Selecting from sheets that contain oxygen by energy above the bulk

This section searches 9 sheets that contain oxygen for an energy above the bulk of 0.41 J/m², within 0.01 J/m². Each candidate is calculated in turn with SevenNet-l3i5+D3(BJ) in SevenNet.

Previous calculations provide the mean nearest-neighbour distance of all candidates. The table below lists them.

```
candidate,form,mean nearest-neighbour distance (Å)
HfO2,2 layers,2.10
SnPb3O4,single layer,2.22
LaIO,2 layers,2.75
YIO,3 layers,2.62
Sb2Te2O,single layer,2.51
VOF,2 layers,2.01
SnO2,single layer,2.12
Tl2O,2 layers,2.56
MgSn3O4,single layer,2.12
```

The choice of candidates is guided by earlier results. For sheets that contain oxygen, those with a larger mean nearest-neighbour distance mostly have a lower energy above the bulk.

The search starts with LaIO. The result is 0.30 J/m². Too low a value calls for a smaller mean nearest-neighbour distance. The next candidate is Tl2O, at 2.56 Å. The result is 0.41 J/m². This value is close enough to the target. No further crystal is checked.